Sought is the biaxial strain in the (0001) plane at which ZnCd3S4 (P3m1) has a density of 4.550 g/cm³ (within 0.020 g/cm³). Calculations with Stillinger-Weber in LAMMPS are used for this. No settings other than -2.4, -1.2, 0, +1.2 and +2.4 % are accessible for the runs.

The first run is made at 0 %, and 4.703 g/cm³ is obtained.

It is known that stretching a crystal usually lowers its density. With the current value too high, the search was therefore moved to +1.2 %, which gave 4.626 g/cm³.

Linear estimation from the last two runs points to about +2.4 %, so +2.4 % is used as the nearest setting. This yields 4.552 g/cm³.

With this, the target of 4.550 g/cm³ is met within the tolerance, and the search is ended.